Here we go through 12 crystals that contain silicon, calculating the minimum direct gap of one at a time with MS2 in VASP, until one reaches 0.778 eV within 0.100 eV. We already know the mean atomic mass of all candidates. It is listed here.

| candidate | mean atomic mass (u) |
|---|---|
| SiGe3O8 (Immm) | 31.16 |
| SiGe (wurtzite) | 50.36 |
| Si3Ge5 (Pm) | 55.93 |
| HfSi2GeO8 (I-4m2) | 36.27 |
| HfSi2SnO8 (I-4m2) | 40.11 |
| Si7GeSn2 (Imm2) | 50.66 |
| HfTiSi2O8 (I-4m2) | 34.21 |
| Si2GeO6 (C2) | 24.98 |
| CrSi2 (P6_222) | 36.06 |
| SiGe4 (I-4m2) | 63.72 |
| Si3Ge (Pmc2_1) | 39.22 |
| Hf2SiSnO8 (P2) | 52.65 |

For crystals that contain silicon, earlier results suggest that as the mean atomic mass rises, the minimum direct gap tends to fall. That helps in choosing which candidate to try.

For SiGe3O8, the first candidate, the minimum direct gap is 2.499 eV. The result is above the target. Next is Si3Ge, with a higher mean atomic mass of 39.22 u, which gives 0.827 eV. The search ends with Si3Ge, which gives 0.827 eV. This took two runs.